Calculations with LDA in the unnamed plane-wave code determine the strain along [1-100] under uniaxial stress at which NbSbTe4 (P-6m2) has a volume per atom of 27.309 Å³, to within 0.020 Å³. The available settings are limited to -1.2, 0, +1.2 and +2.4 %.

Starting at 0 %, the calculation gives 27.203 Å³. The result so far is too low, and stretching a crystal usually gives it more volume. This points to +1.2 %, which gives 27.310 Å³. This meets the target of 27.309 Å³ within tolerance, so no further runs are needed. Interpolating between the runs gives about +1.19 % for exactly 27.309 Å³.